The pressure at which the change in volume per atom of KAlMo2O8 (P-3m1) reaches -3.25 %, within 0.30 %, was determined by calculations with optB88-vdW in SIESTA. The settings at which runs are possible are limited to 1.5, 3, 4.5 and 6 GPa.

A value of -5.71 % was obtained from the first run, at 3 GPa. Too low a value was obtained, and one run does not show which way to go. A second run at 1.5 GPa gave -3.15 %. This agrees with the target of -3.25 % within the tolerance. In total, two runs were made.